Determination of the biaxial strain in the (010) plane required for a given band gap of BN (Fmm2)

Calculations with rev-vdW-DF2, carried out in VASP 6.6.1, are used to find the biaxial strain in the (010) plane at which BN (Fmm2) has a band gap of 3.48 eV, to within 0.01 eV. At settings other than -3.6, -2.4, -1.2 and 0 %, no runs could be done.

The calculation at -1.2 % serves as a starting point and gives 3.42 eV. The value lies below the target. To establish the direction of change, a further run is made at 0 %, which yields 3.35 eV. A straight line fitted through the two latest points meets the target near -2.2 %. The closest setting available, -2.4 %, yields 3.49 eV. With this value the tolerance is met, and the search is complete.